## Co2Ru (CdI2 type): search over share of Co replaced by Rh for a target density

Target for Co2Ru (CdI2 type): a density of 12.19 g/cm³, within 0.10 g/cm³. I change the share of Co replaced by Rh and calculate each setting with PBEsol in VASP. My runs have to be done at one of 0, 25, 50, 75 and 100 %.

First setting tried: 50 %. Result: 11.62 g/cm³. That is too low, and one run does not tell me which way to go, so I made a second run at 0 %. It gives 10.56 g/cm³. Drawing a straight line through the last two points puts the target near 77 %. At 75 %, the nearest available, the result is 12.13 g/cm³. Good enough: the result is within tolerance, and I made three runs in total.